For ZnO (wurtzite), the question is which pressure gives a longitudinal speed of sound of 6.01 km/s within 0.01 km/s. It is answered with PBEsol calculations, run in Quantum ESPRESSO. Calculations can be run only at the settings 0, 4, 8 and 12 GPa, so the answer has to be taken from among these values.

Starting at 0 GPa, the calculation gives 5.90 km/s.

The search began at the edge of the available settings, where the result came out too low. This leaves one direction open, and the run with 4 GPa gives 6.02 km/s.

The result lies within the tolerance, and the search stops here.